I searched 10 crystals of space group P3m1 for an effective electron mass of 0.247 mₑ, allowing 0.010 mₑ either way, calculating one candidate at a time with r2SCAN in VASP. All structures come from an earlier relaxation with r2SCAN+rVV10, and I used them as they were. Here are the candidates with their band gap, as found in earlier calculations:

| candidate | band gap (eV) |
|---|---|
| ZnPbS2 | 1.00 |
| PbSnS2 | 0.93 |
| GeBi3SbSe7 | 0.53 |
| GeBi3SbS7 | 0.85 |
| MgZrGe2O5 | 1.29 |
| GeBi3SbTe7 | 0.66 |
| GeBiSb3S7 | 0.68 |
| HgPbS2 | 1.00 |
| BePbS2 | 0.92 |
| GeBiSb3Se7 | 0.34 |

For crystals of space group P3m1, the earlier data suggest a pattern: the band gap and the effective electron mass mostly rise together. So when I needed a larger effective electron mass, I looked at candidates with a larger band gap.

For the first candidate, GeBiSb3Se7, I obtained 0.155 mₑ.

The result was below the target, so the next run was GeBi3SbSe7, with its larger band gap of 0.53 eV. It gave 0.177 mₑ.

The value lies below the target, so I went on to GeBi3SbTe7, whose band gap is larger (0.66 eV). It gave 0.164 mₑ.

GeBi3SbTe7 did not follow the rule of thumb: its result moved away from the target. So the band gap is only part of the picture, and the search continued. Since the result was too low, the next candidate needed a larger band gap. I chose GeBi3SbS7, with 0.85 eV, and got 0.257 mₑ.

The value is close enough to 0.247 mₑ, so this crystal is the one I wanted, found after four runs.